Target: a density of 6.09 g/cm³ for CdTe (zinc blende), within 0.05 g/cm³. The share of Te replaced by S is varied, and each run is calculated with LDA in GPAW. Runs can be made at 0, 25, 50, 75 and 100 % and at no other settings.

The run at 50 % comes first and gives 5.71 g/cm³. Too low, and the direction is not yet known. A probe at 100 % gives 5.05 g/cm³. Fitting a straight line to the last two runs puts the target near 21 %. At 25 %, the nearest available setting, the result is 5.94 g/cm³. The change went the right way but fell short, so the next run is at 0 %, giving 6.11 g/cm³. This lies within the tolerance, and the search is complete.